## Control of the density of NbV2MoO8 (Cmmm) through the biaxial strain in the (100) plane

Calculations with VASP at the PBE level were used to find the biaxial strain in the (100) plane for which the density of NbV2MoO8 (Cmmm) lies within 0.020 g/cm³ of 5.500 g/cm³. I could run the calculations only at the following settings: -2, -1, 0, +1 and +2 %.

I began at 0 %, which gave 5.329 g/cm³.

It is known that stretching a crystal usually lowers its density. Because the current value was too low, this pointed to -1 % as the next setting, and the run there gave 5.418 g/cm³.

A straight line through the last two runs reaches the target at about -1.9 %. The nearest available setting is -2 %, and it gave 5.510 g/cm³.

The result meets the target of 5.500 g/cm³ within the tolerance, which ended the search after three runs.